Calculations with PBEsol in GPAW determine the thickness of a film with (10-10) faces that brings the surface energy of Ta2NbN3 (P-62m) to 3.561 J/m² within 0.007 J/m². Of all settings, only 4.5, 9, 13.5 and 18 Å can be used for runs.

At 9 Å: 3.579 J/m². The value is too high, and the direction is not yet known. A second run at 13.5 Å gives 3.559 J/m². That matches 3.561 J/m² within tolerance, and the search stops here, after two runs.